At what biaxial strain in the (100) plane does the density of Si2GeN4 (P2_1/m) come to 3.941 g/cm³, within 0.010 g/cm³? This is settled by calculations with PET-OMat-S in UPET 0.3.1. Runs could be performed at -2.4, -1.2, 0, +1.2 and +2.4 % and at no other settings.

The initial run at 0 % yields 3.886 g/cm³. The value so far is too low. Since stretching a crystal usually lowers its density, the next setting is -2.4 %, which gives 4.010 g/cm³. A straight line through the last two runs reaches the target at about -1.1 %. The nearest available setting, -1.2 %, gives 3.947 g/cm³. The result meets the target of 3.941 g/cm³ within the tolerance, so the search stops here.